Effective electron mass across crystals of three elements: looking for a match to the target

Among 11 crystals of three elements, the task is to find one with an effective electron mass of 0.90 mₑ, within 0.03 mₑ. Candidates were run with PBE in VASP, one by one. Previous calculations already provide the band gap for all candidates. They are collected in the table.

| candidate | band gap (eV) |
|---|---|
| Ga4Se3S3 (P1) | 1.1 |
| LiIO3 (P6_3) | 3.6 |
| Mg4ZnSe5 (C2/m) | 1.0 |
| Li3BrCl2 (P-6m2) | 4.6 |
| Ca2ClF3 (R3m) | 5.9 |
| Al4GaAs5 (R3m) | 1.1 |
| LiInTe2 (I-42d) | 1.4 |
| Ag4Br3Cl (Pm-3m) | 0.6 |
| RbGeI3 (P2_1/m) | 2.3 |
| Zn5GeO6 (P3m1) | 0.4 |
| ZrSi3O8 (C2/m) | 3.0 |

For crystals of three elements, previous calculations suggest a simple rule: where the band gap is larger, the effective electron mass is mostly larger. The next candidate is picked accordingly.

First in line is Zn5GeO6. Its effective electron mass is 0.20 mₑ. The value falls short, which points to a crystal with a larger band gap. Next is LiIO3 (3.6 eV), giving 0.91 mₑ. This crystal is the one we were looking for, so the search stops here.